### Target maximum atomic spin moment within crystals of two elements

The question is which of 11 crystals of two elements reaches a maximum atomic spin moment of 1.75 μB, within 0.08 μB. Candidates are calculated one after another using LDA in SIESTA. The crystal structures had been relaxed with PBEsol before these calculations.

Known density of states near the Fermi level of the candidates, taken from earlier calculations:

```
candidate        DOS within 0.2 eV of the Fermi level (states/eV per atom)
Ni3O (P6_322)                                                        1.483
Ni3Pd (Pmmm)                                                         1.699
GaFe3 (Fm-3m)                                                        0.839
CoPt (R-3m)                                                          1.078
Fe3Ni (Fm-3m)                                                        1.251
Co2Ni3 (Immm)                                                        1.226
MnFe4 (Fmmm)                                                         1.077
MnAu2 (I4/mmm)                                                       0.317
YCo5 (P6/mmm)                                                        1.724
CoNi (P4/nmm)                                                        1.302
VSe (rock salt)                                                      1.607
```

Among crystals of two elements, a higher density of states near the Fermi level has mostly gone with a smaller maximum atomic spin moment in earlier results, so that guides which candidate to try. Starting with Co2Ni3: 1.55 μB. That is below the target, so the next candidate should have a lower density of states near the Fermi level: CoPt, whose density of states near the Fermi level is 1.078 states/eV per atom. It gives 1.78 μB. This is the crystal sought, and the search ends.